For YSc4In3N8 (Pm), the biaxial strain in the (001) plane is sought at which the mean nearest-neighbour distance equals 2.271 Å within a tolerance of 0.002 Å. The calculations use r2SCAN in VASP. At settings other than -1.6, -0.8, 0, +0.8 and +1.6 %, no runs could be done.

Starting at 0 %, one obtains 2.279 Å. The current result is too high, and stretching a crystal usually moves its atoms apart. This fixes the side on which the next setting is chosen. At -1.6 % the calculation gives 2.262 Å. A linear estimate from the last two results places the target near -0.75 %. The run is made at -0.8 %, the closest available setting, and yields 2.271 Å. This lies within the tolerance, and the search ends after three runs.

The runs are summarized below in the order in which they were performed.

```
strain (%)  mean nearest-neighbour distance (Å)
0                                         2.279
-1.6                                      2.262
-0.8                                      2.271
```